Among 11 crystals that contain cadmium, we look for one with a minimum direct gap of 1.49 eV, within 0.05 eV. The minimum direct gap is calculated for one candidate at a time with WC in GPAW 26.7.0. Here is the volume per atom for each candidate, as found in earlier calculations.

| candidate | volume per atom (Å³) |
|---|---|
| CdZnS2 (P6_3mc) | 21.8 |
| ZnCd2SeS2 (I-4m2) | 23.7 |
| MgCd2Se3 (P3m1) | 27.4 |
| MgCdSeS (P3m1) | 25.3 |
| MgCdS2 (R-3m) | 18.6 |
| ZnCdHgTe3 (Imm2) | 32.0 |
| CdTe (zinc blende) | 33.9 |
| CdTe (wurtzite) | 33.9 |
| CdZnS2 (P3m1) | 21.8 |
| Cd2TeSe (P-4m2) | 30.9 |
| ZnCdSe2 (P3m1) | 25.1 |

Previous results for crystals that contain cadmium point to a pattern. Those with a larger volume per atom tend to have a smaller minimum direct gap, and this pattern steers the search.

For MgCd2Se3, tried first, the minimum direct gap is 0.92 eV. The result is below the target. Turning to a crystal with a smaller volume per atom, we pick CdZnS2 (P6_3mc) (21.8 Å³) and get 1.25 eV. Too low, so we move to a smaller volume per atom. The choice is MgCdS2, whose volume per atom is 18.6 Å³, and its result is 1.52 eV. That result lies within the tolerance, which makes this crystal the one being sought. The search ends after three runs.